Which of 14 crystals that contain magnesium has an effective hole mass of 0.676 mₑ, within 0.020 mₑ? The effective hole mass is calculated with revPBE in GPAW, one candidate at a time. Before these calculations, the structures had been relaxed with PBE. For each candidate, the band gap is known from earlier calculations. The table shows these values.

| candidate | band gap (eV) |
|---|---|
| MgZnCd2S4 (I-4) | 1.9 |
| MgHfO3 (C2/m) | 3.9 |
| Mg6TeSe5 (P3m1) | 1.7 |
| BaSrMg4P4 (P-3m1) | 1.3 |
| BaSrMg4As4 (P-3m1) | 1.2 |
| BaSrMg4Sb4 (P-3m1) | 0.9 |
| Mg3Zn2CdS6 (P3m1) | 2.0 |
| MgHgS2 (R3m) | 0.8 |
| Mg3Zn2CdSe6 (P3m1) | 1.3 |
| Mg3Zn2CdTe6 (P3m1) | 1.2 |
| Mg2Zn2SeS3 (P3m1) | 1.8 |
| LiMgP (Pnma) | 0.7 |
| MgZn3SeS3 (Pm) | 2.0 |
| Mg2SO4 (P2/c) | 1.3 |

Earlier results for crystals that contain magnesium show that a larger band gap mostly goes with a larger effective hole mass. This guides the choice among these candidates.

First comes MgHgS2. The calculated effective hole mass is 0.302 mₑ.

The result is below the target, so we pick a crystal with a larger band gap. This is Mg3Zn2CdTe6, with 1.2 eV. It yields 0.363 mₑ.

The value falls short. A larger band gap should help, so Mg6TeSe5 (1.7 eV) is next. It gives 0.541 mₑ.

Since the result is too low, the next choice is MgZnCd2S4, with a larger band gap of 1.9 eV. The calculation gives 0.444 mₑ.

MgZnCd2S4 does not follow the rule of thumb. Its result lies further from the target. The band gap is clearly not the only factor, and the search goes on. Since the result is too low, the next choice is Mg3Zn2CdS6, with a larger band gap of 2.0 eV. The calculation gives 0.663 mₑ.

This crystal is the one we were looking for. The search ends after five runs.